For Li2CuW2O8 (P-1), we are looking for the strain along [100] under uniaxial stress that gives a volume per atom of 11.24 Å³ within 0.02 Å³. Each run is a PET-OMat-S calculation in UPET. We can carry out the calculations at -3, -1.5, 0, +1.5 and +3 %, and at no other settings.

First up is the run at 0 %, which gives 11.36 Å³. So far the result is too high. Since stretching a crystal usually gives it more volume, we moved to −3 % next, and that gave 11.13 Å³. Following a straight line through the last two runs, the target should be near −1.6 %. At −1.5 %, the nearest setting available, we get 11.25 Å³. This meets the target of 11.24 Å³ within the tolerance, and the search is finished.